Out of 9 films that contain oxygen, which one has an ionisation energy of 6.2 eV (within 0.1 eV)? To find out, we calculated the ionisation energy for the candidates one after the other, using optB88-vdW in SIESTA. From earlier calculations we already know the band gap for every candidate. These values are shown here:

| candidate | crystal structure | film | band gap (eV) |
|---|---|---|---|
| Cd2SnO4(010) | Pbam | 10.1 Å | 0.616 |
| ZrO2(001) | I4_1/amd | 10.7 Å | 3.007 |
| CuAgO(100) | P4_322 | 4.4 Å | 0.253 |
| Rh2O3(0001) | R-3c | 6.9 Å | 0.316 |
| ZnO(10-10) | wurtzite | 8.5 Å | 1.276 |
| CdSnO3(100) | C2/m | 11.6 Å | 0.726 |
| Sr2PdO3(001) | – | 13 Å, Sr at the surface | 0.252 |
| MgZn3O4(10-10) | – | 11 Å, Mg at the surface | 1.376 |
| SrCaPdO3(001) | – | 13 Å, Ca at the surface | 0.508 |

For films that contain oxygen, a larger band gap usually goes along with a higher ionisation energy, based on earlier results. This helped us choose the next candidate.

For Rh2O3(0001), our first candidate, we get an ionisation energy of 5.1 eV. The result is too low. CdSnO3(100), with a band gap of 0.726 eV, is a candidate with a larger band gap, and it gives 7.0 eV. Drawing a straight line through the two latest results, we expect the target near a band gap of 0.553 eV. The closest remaining candidate is SrCaPdO3(001) at 0.508 eV, which gives 3.6 eV. The linear estimate from the last two results is a band gap of about 0.675 eV. We chose Cd2SnO4(010), the nearest of those left at 0.616 eV, and got 6.2 eV. This matches 6.2 eV within the tolerance, so the search is over.